Calculations with r2SCAN in the unnamed plane-wave code are used to find out at which pressure the density of SiO2 (P3_221) equals 2.672 g/cm³, within 0.020 g/cm³. Only the following settings are available for runs: 0, 1.5, 3 and 6 GPa.

The run at 0 GPa comes first and gives 2.638 g/cm³. The value so far is too low. Since pressure raises the density, the next setting should be 3 GPa. The run at 3 GPa gives 2.816 g/cm³. The target lies between the results at 0 GPa and 3 GPa, so we try 1.5 GPa, which lies between them. It gives 2.734 g/cm³. Between 0 GPa and 1.5 GPa, which are adjacent settings, the result crosses the target of 2.672 g/cm³. Neither of them is within the tolerance, however. Of the two, 0 GPa comes closest with 2.638 g/cm³. Drawing a straight line between the two results, we would expect the target at about 0.5 GPa.

The runs discussed so far are summarised below, in the sequence in which they were performed.

| pressure (GPa) | density (g/cm³) |
|---|---|
| 0 | 2.638 |
| 3 | 2.816 |
| 1.5 | 2.734 |